Problem: at which biaxial strain in the (110) plane does the volume per atom of MgO (rock salt) reach 9.66 Å³, to within 0.02 Å³? We answer this with PBE calculations in SIESTA. Keep in mind that calculations are available only at -0.8, 0, +0.8 and +1.6 %, so the answer has to be one of these settings.

We start at +1.6 % and obtain 10.05 Å³. So far the result is too high. Recall that stretching a crystal usually gives it more volume. Following that, we try +0.8 % next and obtain 9.92 Å³. Drawing a straight line through the last two results, we expect the target at about -0.80 %. The nearest setting we can use is -0.8 %, and it gives 9.66 Å³. This meets the target of 9.66 Å³ within the tolerance, so no further runs are needed.